At which strain along [0001] under uniaxial stress does the volume per atom of InAs (wurtzite) come to 29.705 Å³, within 0.030 Å³? This was answered with rMS-RPBEl calculations in VASP 6.6.1. Runs were possible only at 0, +1, +2 and +3 %.

At +2 %, the first run gave 29.548 Å³. The value so far was too low. Since stretching a crystal usually gives it more volume, the next run used +3 %, which gave 29.710 Å³.

The result fell inside the tolerance, so no further runs were made. The search took two runs. Interpolated between runs, the setting for exactly 29.705 Å³ was about +2.97 %.